Tuning the density of Si5GeSn2 (R3m) by biaxial strain in the (100) plane

The question was at which biaxial strain in the (100) plane the density of Si5GeSn2 (R3m) reached 3.763 g/cm³, within 0.006 g/cm³. I answered it with calculations using GFN1-xTB in tblite. Runs were possible at -1, 0, +1 and +2 % and at no other settings.

Starting at -1 %, I got 3.851 g/cm³. The result so far was too high, and stretching a crystal usually lowers its density. That pointed to 0 % as the next setting, which gave 3.806 g/cm³. From a linear estimate based on the last two runs, the target lay at about +1.0 %. I used +1 %, the nearest setting available, and got 3.765 g/cm³. The result was within the tolerance, which ended the search after three runs.

Below is the full list of runs, in the same order as they were made.

```json
[
  {"strain (%)": -1, "density (g/cm³)": 3.851},
  {"strain (%)": 0, "density (g/cm³)": 3.806},
  {"strain (%)": 1, "density (g/cm³)": 3.765}
]
```